**Searching films with (010) faces for a set electron affinity**

The task was to find, among 11 films with (010) faces, one whose electron affinity was 1.1 eV within 0.1 eV. Candidates were calculated one at a time with HISS in the unnamed code. All structures had first been relaxed with HSE06. The band gap of each candidate was known from earlier calculations:

```
candidate        crystal structure    film  band gap (eV)
Pb7Se2S5(010)                 C2/m   8.5 Å            1.2
Sc2TeS2(010)                  Immm   7.6 Å            2.4
CdSiN2(010)                 Pna2_1   6.7 Å            3.2
Mg2CdSeS2(010)              Cmc2_1   3.6 Å            4.4
CaO2(010)                     C2/c   7.1 Å            4.6
SrCa4O5(010)                  C2/m   6.8 Å            3.9
Ba3MoO6(010)                  C2/m   6.0 Å            4.1
Ga2In2Te5S(010)                 Cm   8.3 Å            2.3
Ba2ZnAsN(010)               P2_1/m   6.2 Å            0.9
Ag2GeTeS2(010)                Imm2  11.9 Å            1.5
SrS3(010)                     Aea2   4.0 Å            3.1
```

In earlier results for films with (010) faces, the electron affinity was mostly smaller when the band gap was larger. The candidates were chosen with this in mind.

The first candidate was Mg2CdSeS2(010), with an electron affinity of 2.7 eV. The result was above the target, so CaO2(010) came next, at a larger band gap of 4.6 eV. It gave 1.1 eV. This was the crystal the search had been looking for, found after two runs.